Candidate crystals that contain tungsten for a prescribed band gap

Among 10 crystals that contain tungsten, the aim is to find one with a band gap of 2.014 eV, within 0.020 eV. The band gap is calculated with PBE0 in PySCF 2.15.1, one candidate at a time. The geometries used here come from an earlier relaxation with PBE+D3(BJ).

The table below lists the candidates together with their mean atomic mass, which is already known.

| candidate | structure | mean atomic mass (u) |
|---|---|---|
| WMoSe4 | P-6m2 | 99 |
| WS2 | R3m | 83 |
| W2SeS3 | P3m1 | 90 |
| WSe2 | P6_3/mmc | 114 |
| WTeS | R3m | 114 |
| WTeS | P-3m1 | 114 |
| WMoS4 | P-6m2 | 68 |
| WS2 | P6_3/mmc | 83 |
| WMoTe2Se2 | P3m1 | 115 |
| W2Se3S | P3m1 | 106 |

In crystals that contain tungsten, the band gap and the mean atomic mass have mostly varied in opposite directions in earlier results. The search relies on this tendency when choosing candidates.

The calculation begins with WS2 (R3m) and yields 2.138 eV.

This result is too high. A crystal with a higher mean atomic mass is taken next. This is W2SeS3, with a mean atomic mass of 90 u, and it gives 2.023 eV.

With this result the sought crystal is found. The search is complete.